The task is to find the biaxial strain in the (0001) plane at which TiVN2 (R-3m) has a quasiparticle mass enhancement of 1.595, to within 0.008. I use PBEsol+DMFT in w2dynamics for the runs. The crystal structures used here had been relaxed beforehand with r2SCAN. The DMFT results are for the paramagnetic state at 600 K. Calculations can be run at -2.25, -1.5, -0.75 and 0 %, but not at values in between or beyond these.

At 0 %, the first calculation yields 1.757. Because the first run, at the end of the range, gave a value that was too high, I could only move in one direction. I chose −0.75 % and obtained 1.682.

A straight line through the last two runs reaches the target at about −1.62 %. The nearest available setting is −1.5 %, which gives 1.645. From the last two runs, a linear estimate gives roughly −2.51 %. I use −2.25 %, as close as the settings allow, and get 1.597. This result is close enough to the target of 1.595, and I end the search after four runs.